At which biaxial strain in the (11-20) plane does CoRe6Mo (P-6m2) have a volume per atom of 14.71 Å³, within 0.02 Å³? To be answered by MACE-MPA-0 calculations in MACE 0.3.16. Runs are available only at 0, +1, +2 and +3 %.

Start at 0 %. Result: 14.58 Å³.

Value so far is too low. Since stretching a crystal usually gives it more volume, the next setting is +1 %, which gives 14.72 Å³. That meets the tolerance. No further runs needed.